## Screening of crystals of four elements for a given effective hole mass

The question is which of 13 crystals of four elements has an effective hole mass of 0.534 mₑ, within 0.090 mₑ. The effective hole mass is calculated for one candidate at a time with PBEsol in VASP. Structural relaxation had been performed separately, with PBE, before the values reported here were computed. Values of the minimum direct gap from earlier calculations are available for all candidates and are collected below.

| candidate | structure | minimum direct gap (eV) |
|---|---|---|
| Ti2CdGeO6 | R3 | 1.78 |
| MgZn5Pb2Te8 | P3m1 | 1.07 |
| CsTlBrCl | P4mm | 2.89 |
| MgZn3CdTe5 | R3m | 0.75 |
| SnPb4SeS4 | I4mm | 0.33 |
| CsKTeCl6 | F-43m | 2.80 |
| Sc2AlGaO6 | R3 | 4.40 |
| Y2ZrCdO6 | P2_1/c | 1.92 |
| Zr2HfSiO8 | I-4 | 4.13 |
| Cs2RbGe3I9 | P-3m1 | 0.58 |
| Lu4ZrSe4O4 | C2/m | 0.66 |
| La2ScAlO6 | P4/mmm | 2.82 |
| LuYSe2F2 | R-3m | 2.69 |

Among crystals of four elements, earlier results indicate that a larger minimum direct gap mostly goes with a larger effective hole mass. The search uses this as a guide.

Beginning with MgZn3CdTe5, the calculation yields an effective hole mass of 0.229 mₑ.

Because the result lies below the target, the choice falls on a crystal with a larger minimum direct gap, namely Ti2CdGeO6 (1.78 eV). The calculated value is 3.181 mₑ.

The result lies above the target. Moving to a smaller minimum direct gap, the next candidate is MgZn5Pb2Te8 (1.07 eV), which gives 0.511 mₑ.

This lies within the tolerance, and the crystal is accordingly the one being looked for.